This search aims to identify, among 11 crystals of space group P6/mmm, one whose density of states near the Fermi level equals 0.270 states/eV per atom within 0.020 states/eV per atom. The density of states near the Fermi level of each candidate is computed individually with LAK in VASP 6.6.1.

For each candidate, the mean nearest-neighbour distance has already been calculated. The values are as follows.

```
candidate  mean nearest-neighbour distance (Å)
TiNbB4                                   1.998
YGa2                                     2.699
NbB2                                     2.027
LaPd5                                    2.827
ZrNbB4                                   2.052
LaPt5                                    2.815
HfNbB4                                   2.040
YB2                                      2.184
LaIr5                                    2.751
TaB2                                     2.011
ScNbB4                                   2.032
```

For crystals of space group P6/mmm, the density of states near the Fermi level is mostly higher where the mean nearest-neighbour distance is larger, according to earlier results. This relation informs the selection.

1. Beginning with YGa2, the calculation yields a density of states near the Fermi level of 0.363 states/eV per atom.
2. Since the value exceeds the target, the next candidate should have a smaller mean nearest-neighbour distance. The calculation for YB2, whose mean nearest-neighbour distance is 2.184 Å, gives 0.272 states/eV per atom.

With this result inside the tolerance, the search identifies this crystal as the one sought.